### Finding the biaxial strain in the (11-20) plane that gives V5CN4 (R-3m) a chosen mean nearest-neighbour distance

We want to find the biaxial strain in the (11-20) plane at which the mean nearest-neighbour distance of V5CN4 (R-3m) comes to 2.0450 Å, to within 0.0020 Å, and use r2SCAN calculations in the unnamed code for this purpose. Runs exist for -2, -1, 0, +1 and +2 % and for no other settings, so the question has to be answered on this grid.

The first run, at 0 %, gives 2.0396 Å.

Our current result is too low. We know from physics that stretching a crystal usually moves its atoms apart. This points to +1 % as the next setting, and the calculation gives 2.0440 Å.

This result is close enough to the target of 2.0450 Å, and the search stops after two runs.